**The share of S replaced by Te at which HfSn2SeS5 (single layer) reaches a target density of states near the Fermi level**

To find the share of S replaced by Te giving HfSn2SeS5 (single layer) a density of states near the Fermi level of 0.221 states/eV per atom (tolerance 0.007 states/eV per atom), a series of PBE calculations was carried out in the unnamed plane-wave code. The settings open to calculation are limited to 40, 60, 80 and 100 %.

The initial calculation, at 100 %, returns 0.363 states/eV per atom. A value above the target from the first run, taken at an end of the range, leaves only one direction open. Next in that direction is 60 %, with a result of 0.244 states/eV per atom. Continuing in the same direction, the next run at 40 % gives 0.223 states/eV per atom. That is close enough to the target of 0.221 states/eV per atom, and the search stops after three runs.